This search varies the strain along [111] under uniaxial stress for SiC (rock salt). The target is a density of 3.94 g/cm³, give or take 0.01 g/cm³. The calculations use PBE in VASP. Runs are possible only at 0, +1.2, +2.4 and +3.6 %.

We start at 0 %. The result is 3.99 g/cm³.

The value so far is too high. We know that stretching a crystal usually lowers its density. This points to +2.4 % as the next setting. It gives 3.90 g/cm³.

Drawing a straight line through the last two results gives about +1.3 %. The nearest setting we can use is +1.2 %. There the value is 3.94 g/cm³.

This is close enough to the target of 3.94 g/cm³. The search is complete.